Calculations with PBE in the unnamed plane-wave code, performed for one candidate at a time, were used to find which of 8 crystals of space group Pmn2_1 that contain antimony has a lattice parameter a of 3.8078 Å, within 0.0200 Å.

For every candidate, the mean atomic mass is available beforehand, as listed below.

\begin{tabular}{lr}
\hline
candidate & mean atomic mass (u) \\
\hline
GaCoAgSb & 89.6 \\
NiAgSnSb & 101.8 \\
AgPtSnSb & 135.9 \\
InCoAgSb & 100.8 \\
WBiSb & 171.5 \\
AlCoAgSb & 78.9 \\
MgCoAgSb & 78.2 \\
CoAgSnSb & 101.8 \\
\hline
\end{tabular}

Among crystals of space group Pmn2_1 that contain antimony, a higher mean atomic mass has mostly gone with a smaller lattice parameter a in earlier results. The search was guided by this relation. With WBiSb as the first candidate, the lattice parameter a is 3.3495 Å. Next, NiAgSnSb was chosen for its lower mean atomic mass of 101.8 u, since the previous value was too low. It yields 3.3263 Å. The result for NiAgSnSb moved away from the target, contrary to the rule of thumb, so the mean atomic mass is evidently not the only factor. The search continues. With the value below the target, we turned to MgCoAgSb, whose mean atomic mass is lower at 78.2 u, giving 4.4672 Å. Following the linear estimate of about 91.8 u for the mean atomic mass, the next candidate was GaCoAgSb (89.6 u), which yields 3.8052 Å. Since its value matches the target of 3.8078 Å within the tolerance, this crystal is the one that was looked for.